**Selection of chlorine vacancies by defect formation energy**

Calculations with MACE-MPA-0+D3(BJ) in MACE 0.3.16 are made, one candidate after another, to find which of 9 chlorine vacancies reaches a defect formation energy of 0.86 eV within 0.10 eV.

The maximum shift of a host atom of each candidate, known from earlier calculations, is listed in the table below.

```
candidate   crystal structure                                                                               defect  max. shift of a host atom (Å)
CaCl2                fluorite                                                         Cl vacancy, cell of 23 atoms                          0.243
Na3BrCl2               I4/mmm                                                         Cl vacancy, cell of 29 atoms                          0.176
BiCl                     C2/m                                           Cl vacancy (site 2 of 2), cell of 23 atoms                          0.278
CsK3Cl4                 Pm-3m                                           Cl vacancy (next to 6 K), cell of 31 atoms                          0.140
Nb2Br5Cl3                  Cm                                           Cl vacancy (site 2 of 3), cell of 29 atoms                          0.258
ZrPCl                    P3m1               Cl vacancy, +2.4% biaxial strain in the (0001) plane, cell of 26 atoms                          0.101
Cs2NaAlCl6              Fm-3m                                                         Cl vacancy, cell of 29 atoms                          0.186
AlCl3                    C2/m  Cl vacancy (site 1 of 2), −1.5% biaxial strain in the (001) plane, cell of 31 atoms                          0.291
ScAlCl6                    R3                                           Cl vacancy (site 2 of 2), cell of 31 atoms                          0.383
```

The selection is guided by a trend found earlier for chlorine vacancies: those with a larger maximum shift of a host atom tend to have a lower defect formation energy.

The Cl vacancy in Nb2Br5Cl3 is calculated first and gives 2.63 eV. This is too high, so a crystal with a larger maximum shift of a host atom is taken next: the Cl vacancy in AlCl3, whose maximum shift of a host atom is 0.291 Å. It gives 0.28 eV. The last two results, joined by a straight line, suggest a maximum shift of a host atom of about 0.283 Å. Among the candidates not yet calculated, the Cl vacancy in BiCl (0.278 Å) is closest. It gives 2.45 eV. The search is concluded with a negative result. According to the results so far and the rule applied, the maximum shift of a host atom of the sought crystal ought to lie in the interval from 0.278 Å to 0.291 Å. Every untried candidate lies outside it. The closest value recorded is 0.28 eV, for the Cl vacancy in AlCl3.